We searched for the thickness of a film with (001) faces that brought the electron affinity of Mg2ZnO3 (Immm) to 2.680 eV, to within 0.030 eV, using r2SCAN calculations in the unnamed code. The structures used here had first been relaxed with PBE. Only a fixed set of settings was available for the simulations: 4.5, 9.1, 13.6 and 18.2 Å.

The initial run was made at 13.6 Å and gave 2.586 eV. The value was below the target, but one run gave no direction, so the next was made at 18.2 Å, giving 2.547 eV. That step went the wrong way, so the next run was at 4.5 Å, on the other side. It gave 3.155 eV. The results at 4.5 Å and 13.6 Å fell on either side of the target, so the search moved to 9.1 Å, which gave 2.681 eV. That was close enough to 2.680 eV, and the search ended after four runs.

Each run mentioned above is listed here in the order in which it was done.

| thickness (Å) | electron affinity (eV) |
|---|---|
| 13.6 | 2.586 |
| 18.2 | 2.547 |
| 4.5 | 3.155 |
| 9.1 | 2.681 |